The aim is to find the thickness of a film with (110) faces at which the surface energy of HfNiSi (half-Heusler) reaches 2.228 J/m², within 0.002 J/m². This is determined from PET-OMat-S calculations in UPET. Results can be obtained for 4, 6.1, 8.1 and 10.1 Å, and for no setting in between or beyond.

A first run at 4 Å yields 2.074 J/m². Starting from an extreme setting gave a value that is too low. That leaves settings on one side only, and the next run, with 6.1 Å, gives 2.206 J/m². The last step went the right way but not far enough, so the next run is at 8.1 Å. It gives 2.223 J/m². The change was in the right direction but too small. A run further on, at 10.1 Å, gives 2.227 J/m². The result lies close enough to the target of 2.228 J/m², so no further run is needed.